# Finding the strain along [111] under uniaxial stress that gives KNbO3 (cubic perovskite) a chosen mean nearest-neighbour distance

For KNbO3 (cubic perovskite), the mean nearest-neighbour distance depends on the strain along [111] under uniaxial stress. The search seeks a mean nearest-neighbour distance of 2.174 Å, within 0.001 Å. The calculations use CP2K with rev-vdW-DF2. Runs can be made at -2.4, -1.6, -0.8 and 0 % only.

At 0 %, the first result is 2.178 Å. The last result was too high. In general, stretching a crystal usually moves its atoms apart. This led to −1.6 % as the next setting, with a result of 2.169 Å.

A straight line through the last two runs reaches the target at about −0.71 %. The nearest available setting is −0.8 %. It gives 2.174 Å. This is close enough to the target. The search took three runs in all.

Each run described above is listed below. The rows follow the order of the runs.

| strain (%) | mean nearest-neighbour distance (Å) |
|---|---|
| 0 | 2.178 |
| −1.6 | 2.169 |
| −0.8 | 2.174 |